# Target volume per atom of MgZn5O6 (C222): search over the biaxial strain in the (010) plane

This search seeks the biaxial strain in the (010) plane for which the volume per atom of MgZn5O6 (C222) equals 11.73 Å³ within 0.01 Å³. All runs are rigid-ion Morse calculations in LAMMPS. Only the settings -1.6, -0.8, 0, +0.8 and +1.6 % are available for calculation.

The first run, at +1.6 %, gives 11.78 Å³. The search has so far given a value that is too high. We used the fact that stretching a crystal usually gives it more volume to choose the next setting. That setting is +0.8 %. The result is 11.76 Å³. The last step went the right way but not far enough. The next run, further on at 0 %, gives 11.73 Å³. This result matches the target of 11.73 Å³ within the tolerance. The search ends here, after three runs.